The question here is at which thickness of a film with (11-20) faces the electron affinity of CdZnS2 (R3m) reaches 4.04 eV, within 0.01 eV. We'll answer it with PBE calculations in VASP 6.6.1. The geometries come from an earlier relaxation with r2SCAN. Keep in mind that the choices are 5.9, 7.9, 9.9 and 11.8 Å. We can't do a run at any other setting.

First try: 7.9 Å, which gives 4.01 eV.

The value is below the target, but one run doesn't tell us which way to move. At 9.9 Å we get 4.04 eV. This is close enough to 4.04 eV, within the tolerance, so the search is done after two runs.